## Finding the biaxial strain in the (001) plane that gives Sb4Te3S3 (C2/m) a target volume per atom

Search for Sb4Te3S3 (C2/m): at what biaxial strain in the (001) plane is the volume per atom equal to 28.38 Å³, within 0.08 Å³? Each run is an r2SCAN+D3(BJ) calculation in VASP 6.6.1. Runs are available only at -2, -1, 0, +1 and +2 %.

The search starts at 0 %. The result is 29.13 Å³. The value so far is too high. Since stretching a crystal usually gives it more volume, the next setting is -1 %. It gives 28.74 Å³. By a straight line through the last two results, the target lies near -1.9 %. So the next run is at -2 %. It gives 28.36 Å³. This meets the target of 28.38 Å³. No further runs.